This search finds the biaxial strain in the (001) plane that brings the density of Hf3Si3N8 (C2) to 7.484 g/cm³, with a tolerance of 0.007 g/cm³. All runs were done with PBEsol in VASP. For this question, the choice is limited to -0.5, 0, +0.5 and +1 %, since those are the only settings at which runs are possible.

Run 1 is at 0 % and yields 7.536 g/cm³.

The current value is too high, and stretching a crystal usually lowers its density. This points to +1 % as the next setting. The run gives 7.440 g/cm³.

From a linear estimate through the last two points, the target should be reached at roughly +0.54 %. Running at the nearest setting, +0.5 %, gives 7.488 g/cm³.

This falls inside the tolerance, so no further runs are needed. In total the search took three runs.